## Hf3Se2S4 (single layer): setting the mean nearest-neighbour distance by strain along the line at right angles to a shortest lattice vector under uniaxial stress

The task for Hf3Se2S4 (single layer) is to find the strain along the line at right angles to a shortest lattice vector under uniaxial stress that brings its mean nearest-neighbour distance to 2.5768 Å, within 0.0004 Å, using PBE calculations in VASP 6.6.1. Of all possible settings, only -1, -0.5, 0, +0.5 and +1 % can be used in a run.

Run 1, at 0 %, comes out at 2.5728 Å. Current result is too low, and stretching a crystal usually moves its atoms apart. That points to +0.5 %, which comes out at 2.5748 Å. Drawing a straight line through the two latest results puts the target at about +1.00 %, so +1 % is used as the nearest available setting. Result: 2.5768 Å. This meets the tolerance. Search finished.